We looked for the strain along [001] under uniaxial stress that brings the volume per atom of Cu2AgSn (Pm) to 15.414 Å³, with a tolerance of 0.010 Å³, using PET-OMAD-S in UPET. Our choice was restricted to the settings we could actually run, which were 0, +1.2, +2.4 and +3.6 %.

At 0 %, the result is 15.340 Å³.
Our current value is too low. From physics we expect that stretching a crystal usually gives it more volume. Following that, we chose +2.4 %, and it gave 15.436 Å³.
With the target between the values at 0 % and +2.4 %, the obvious next step is +1.2 %, which lies in between: 15.386 Å³.
The target of 15.414 Å³ lies between the results for +1.2 % and +2.4 %, which are neighbouring settings, but neither result is within the tolerance. The closest one is +2.4 % with 15.436 Å³. A straight line between the two results would reach the target at about +1.9 %.